# Locating the biaxial strain in the (100) plane at which In3AsP2 (I-4m2) reaches a target mean nearest-neighbour distance

We search for the biaxial strain in the (100) plane at which the mean nearest-neighbour distance of In3AsP2 (I-4m2) reaches 2.6173 Å within 0.0020 Å, using PET-OMat-S calculations in UPET 0.3.1. The available settings are limited to -1.6, -0.8, 0, +0.8 and +1.6 %.

The first run, at +0.8 %, gives 2.6101 Å.

So far the result is too low. From physics, stretching a crystal usually moves its atoms apart. This points to +1.6 %, and the run gives 2.6171 Å.

This lies within the tolerance of the target, and the search ends here.